Problem: at which biaxial strain in its plane does the mean nearest-neighbour distance of TiS2 (single layer) reach 2.424 Å, within 0.001 Å? I answer this with PBEsol calculations in Quantum ESPRESSO. For the calculations, I am limited to 0, +1, +2 and +3 %.

The first run, at 0 %, gives 2.402 Å.
+1 % is the next setting I try, because the value is too low and stretching a crystal usually moves its atoms apart. It yields 2.409 Å.
From the last two points, a straight line gives roughly +3.1 %. The closest setting I can use is +3 %, and it gives 2.424 Å.
I am now within the tolerance of the target and stop after three runs.